**Matching a wanted ionisation energy within a set of films that contain oxygen**

Among 11 films that contain oxygen, one with an ionisation energy of 7.1 eV, within 0.2 eV, is sought. Calculations with HSE06 in VASP 6.6.1 are run one candidate at a time. The band gap of every candidate is known from earlier calculations. We list them below.

| candidate | crystal structure | film | band gap (eV) |
|---|---|---|---|
| GaHO2(010) | Pnma | 7.4 Å | 4.37 |
| NbAlO4(010) | P2_12_12 | 7.4 Å | 3.92 |
| TeO2(100) | P2_12_12_1 | 10.7 Å | 3.93 |
| La2MgMnO6(11-20) | R-3 | 11.0 Å | 3.19 |
| ThZrTiO6(010) | Cm | 7.8 Å | 5.05 |
| Ba4P2O(110) | Cmce | 16.2 Å | 1.50 |
| Sr3SiO(100) | Pnma | 14.1 Å | 0.42 |
| ScVO4(001) | I4_1/a | 13.2 Å | 4.10 |
| SnO2(101) | rutile | 5.3 Å | 2.41 |
| MgNiO3(0001) | R-3 | 9.0 Å | 3.22 |
| In2O3(0001) | R-3c | 4.9 Å | 2.56 |

We choose candidates using a trend in earlier results for films that contain oxygen. In these, the ionisation energy is mostly higher when the band gap is larger.

The search begins with MgNiO3(0001). Its ionisation energy is 9.1 eV. Too high. A crystal with a smaller band gap is next. In2O3(0001) has 2.56 eV and gives 6.2 eV. The value falls short of the target. La2MgMnO6(11-20), whose band gap is larger at 3.19 eV, is calculated next. It gives 7.0 eV. With 7.0 eV, La2MgMnO6(11-20) meets the target. In total, three runs were made.